Choosing the thickness of a film with (110) faces for NbMo (CsCl type) to reach a set density of states near the Fermi level

The target is a density of states near the Fermi level of 0.854 states/eV per atom for NbMo (CsCl type), to within 0.010 states/eV per atom. Runs with PBEsol in FLEUR MaX-R8.1 at different values of the thickness of a film with (110) faces are used to locate it. These calculations start from structures that had previously been relaxed with r2SCAN. The available settings for this search are 6.8, 9, 11.3 and 13.6 Å, so the answer has to be taken from these alone.

The first run, at 9 Å, gives 0.886 states/eV per atom. The first value is too high. A run at 13.6 Å is needed to establish the direction, and it gives 0.826 states/eV per atom. The target is enclosed by the runs at 9 Å and 13.6 Å. A run at 11.3 Å, between these two, yields 0.850 states/eV per atom. This is within the tolerance, and the search ends with three runs in total.